Locating the pressure at which BiSbO4 (Cmmm) attains a given density

Using PBEsol in SIESTA, we determined the pressure required for the density of BiSbO4 (Cmmm) to equal 7.83 g/cm³ within 0.03 g/cm³. Runs are available at 0, 4, 8 and 12 GPa and at no other settings.

At 0 GPa, the initial run gave a value of 7.46 g/cm³. The value obtained so far was too low. Since pressure raises the density, the next run used 4 GPa, which gave 7.66 g/cm³. A linear estimate based on the last two runs places the target near 7.4 GPa. We therefore calculated at 8 GPa, the closest available setting, and obtained 7.84 g/cm³. The result is within the tolerance, and no further runs were needed. In total the search took three runs.

The following table gathers every run mentioned in this section, arranged in the order in which each was made.

```
pressure (GPa),density (g/cm³)
0,7.46
4,7.66
8,7.84
```